**Adjusting thickness of a film with (100) faces to reach a target band gap for SiO2 (rutile)**

I want the thickness of a film with (100) faces that brings the band gap of SiO2 (rutile) to 4.464 eV, within 0.005 eV, and I find it through RPBE calculations in SIESTA. Runs are possible at 4.2, 6.3, 8.4 and 10.5 Å, and at no settings outside this list.

The run at 6.3 Å comes first and gives 4.380 eV. That is too low, and one run does not tell me which way to go, so I make a second run at 8.4 Å. It gives 4.378 eV. Since the result moved away from the target, I go the other way, to 4.2 Å, and get 4.464 eV. The value is within the tolerance, which completes the search in three runs.